The question was at which biaxial strain in the (10-10) plane the band gap of LiBr (NiAs type) reached 7.06 eV, within 0.01 eV. We answered it with G0W0@PBE calculations in ABINIT 10.8.3. The geometries came from an earlier relaxation with PBE. We could run the calculations at -3, -2, -1 and 0 % and at no other settings.

First we tried 0 %. That gave 6.99 eV. The first run had used the setting at one end of the range. Its result was too low. Only settings on one side were left. The next was -1 %. It gave 7.04 eV. Still short of the target, but in the right direction. We continued to -2 %, which gave 7.09 eV. No setting met the tolerance. The target of 7.06 eV lay between the results of two neighbouring settings, -2 % and -1 %. Of the two, -1 % came closer, with 7.04 eV. Joining the two results by a straight line gave about -1.4 % for the target.